### Biaxial strain in the (001) plane needed for the target density of WO3 (P4/nmm)

At which biaxial strain in the (001) plane does the density of WO3 (P4/nmm) come to 6.852 g/cm³, within 0.010 g/cm³? We answer this with PET-MAD-S 1.6 calculations in UPET. Runs are possible only at -1.6, -0.8, 0, +0.8 and +1.6 %.

Starting at 0 % gives 6.929 g/cm³.

The value so far is too high. Since stretching a crystal usually lowers its density, the next run used +0.8 %, which gave 6.875 g/cm³.

The last step went the right way but not far enough, so the next run is at +1.6 %, further on. It gives 6.814 g/cm³.

The search ends without a match. Between the neighbouring settings +0.8 % and +1.6 % the result crosses 6.852 g/cm³, but neither falls within tolerance. +0.8 % comes closest, with 6.875 g/cm³, and a straight line between the two gives about +1.10 %.